Here the task is to find which biaxial strain in its plane gives Ge2TeSe (single layer) a minimum direct gap of 0.9 eV, within 0.1 eV, and LDA calculations in CP2K 2026.2 do the work. What we have to work with is a fixed set of settings, namely 0, +1.5, +3 and +6 %.

Our opening run at 0 % yields 0.5 eV. An extreme setting was tried first, and its value is too low. The search therefore moves to the remaining side, starting with +3 %, which yields 0.7 eV. Following a straight line through the last two results lands us near +6.0 %. Running at the closest setting, +6 %, we get 0.9 eV. That is close enough, and with three runs made the search is finished.